The target is a maximum zone-centre phonon frequency without LO shift of 195.97 cm⁻¹ for GaInSbAs (R3m), with a tolerance of 0.40 cm⁻¹. We vary the biaxial strain in the (0001) plane and compute each setting with MACE-MPA-0 in MACE 0.3.16. The setup permits runs at 0, +1.2, +2.4 and +3.6 %. No intermediate or further settings enter the calculation.

Starting at +2.4 %, we find 198.67 cm⁻¹. Too high. A single run gives no direction, so we add a run at 0 %, which yields 204.10 cm⁻¹. A linear estimate from the last two runs places the target near +3.6 %. We run at +3.6 %, the closest setting available, and obtain 195.81 cm⁻¹. That meets the tolerance, so no further run is needed.